Tuning the volume per atom of SiO2 (rutile) by strain along [001] under uniaxial stress

The question is which strain along [001] under uniaxial stress gives SiO2 (rutile) a volume per atom of 7.67 Å³, allowing a deviation of 0.01 Å³. I answer it with LAMMPS, at the BKS level. For this question I am restricted to runs at 0, +1.5, +3 and +4.5 %.

I start at +3 % and obtain 7.71 Å³.

So far the result is too high. It is known that stretching a crystal usually gives it more volume. This points me to +1.5 %, and that run gives 7.67 Å³. This is within the tolerance, so I stop here.